## Search of crystals that contain oxygen for a specified value of volume per atom

Among 9 crystals that contain oxygen, which one has a volume per atom of 19.3 Å³, to within 0.4 Å³? Candidates are calculated one after the other with rev-vdW-DF2 in VASP 6.6.1.

The following table lists the candidates and their known mean atomic mass.

```
candidate          mean atomic mass (u)
Ni3GeO4 (Cm)                       39.1
CdCu2SnO4 (P4mm)                   52.8
Pb3TeO6 (Cmcm)                     84.5
MgGeSn4O6 (P4mm)                   55.6
GaInO2 (P6_3/mmc)                  54.1
SnO (Pnma)                         67.4
MoSeO6 (Amm2)                      33.9
NiO2 (CdI2 type)                   30.2
Sb2O3 (Fd-3m)                      58.3
```

For crystals that contain oxygen, previous results indicate that the volume per atom is mostly larger where the mean atomic mass is higher. The next candidate is chosen on this basis. Starting with Pb3TeO6, the result obtained is 20.6 Å³. The value lies above the target. The search therefore moves to SnO, whose mean atomic mass of 67.4 u is lower, and obtains 19.2 Å³. With this result the search is complete after two runs. The crystal matches 19.3 Å³ within the tolerance.